Tuning the c-axis product of resistivity and mean free path of Be (hcp) through the strain along [0001] under uniaxial stress

The task is to determine the strain along [0001] under uniaxial stress that brings the c-axis product of resistivity and mean free path of Be (hcp) to 23.624 ×10⁻¹⁶ Ω m² ± 0.400 ×10⁻¹⁶ Ω m², by calculations with PBEsol in VASP. The accessible settings are limited to -2.4, -1.2, 0, +1.2 and +2.4 %.

Starting at 0 %, the calculation returns 25.270 ×10⁻¹⁶ Ω m². Since the value is too high and one run cannot indicate the direction, -2.4 % is tried next and gives 21.942 ×10⁻¹⁶ Ω m². A linear estimate from the last two results puts the target near -1.2 %. The closest setting available, -1.2 %, gives 23.776 ×10⁻¹⁶ Ω m². This is within the tolerance, and the search ends.

All runs are collected in the following table, in chronological order.

| strain (%) | c-axis product of resistivity and mean free path (×10⁻¹⁶ Ω m²) |
|---|---|
| 0 | 25.270 |
| -2.4 | 21.942 |
| -1.2 | 23.776 |